How the shear strain between [0001] and [1-100] controls the mean nearest-neighbour distance of GeSnTeSe (R3m)

The question is this. At which shear strain between [0001] and [1-100] does the mean nearest-neighbour distance of GeSnTeSe (R3m) reach 2.862 Å, within 0.001 Å? Calculations with PBE in VASP will answer it. Only the settings 0, +1.12, +2.25 and +3.38 % can be computed. Values between them are not available.

The first setting is 0 %. It gives 2.870 Å. The value from the first run is too high. That run used the outermost setting, so nothing lies further in that direction. We therefore turn to +1.12 %, and obtain 2.865 Å.

Drawing a straight line through the last two points, we expect the target near +1.8 %. The run at +2.25 %, the nearest setting, gives 2.862 Å. The target of 2.862 Å is thus met. The search required three runs.